Screening of crystals that contain silver by minimum direct gap

A minimum direct gap of 1.892 eV, within 0.070 eV, was sought among 9 crystals that contain silver by calculating one candidate at a time with MGGAC in VASP. Before the present calculations, all structures had been relaxed using r2SCAN.

The candidates are listed below together with their known mean atomic mass.

| candidate | mean atomic mass (u) |
|---|---|
| TlAgSe (Pnma) | 130.4 |
| ZnAg2SiS4 (Pmn2_1) | 54.7 |
| GaAgSe2 (P3m1) | 83.9 |
| GaAgO2 (P3m1) | 52.4 |
| AgGaS2 (P3m1) | 60.4 |
| Al2Ag2SeS3 (C2) | 55.6 |
| TlAgTe (Pnma) | 146.6 |
| YAgO2 (P6_3/mmc) | 57.2 |
| TlAgS (Pnma) | 114.8 |

The selection was guided by earlier results for crystals that contain silver, in which a higher mean atomic mass is mostly accompanied by a smaller minimum direct gap.

The search was begun with TlAgSe, for which 1.102 eV was obtained. A crystal with a lower mean atomic mass was needed after this low value, and TlAgS, at 114.8 u, was calculated, giving 0.775 eV. For TlAgS, the value departed from the target, showing that the mean atomic mass is not all that matters. The search went on. As the value fell short of the target, AgGaS2, whose mean atomic mass is lower at 60.4 u, was calculated next and gave 1.931 eV. The target is met by AgGaS2, at 1.931 eV.